The question here is at which pressure the lattice parameter b of AgAuSb2 (Cmmm) reaches 5.5285 Å, within 0.0090 Å. We answer it with LDA calculations in VASP. The choice is limited to 0, 1.5, 3 and 4.5 GPa. Runs at other settings are not possible.

The first run, at 0 GPa, gives 5.6488 Å. The result so far is too high, and pressure usually shortens the lattice parameters. On that basis the search continues with 1.5 GPa, which returns 5.5902 Å. A straight line through the last two runs reaches the target at about 3.1 GPa. The nearest available setting is 3 GPa, which gives 5.5347 Å. The result lies within the tolerance, which completes the search after three runs.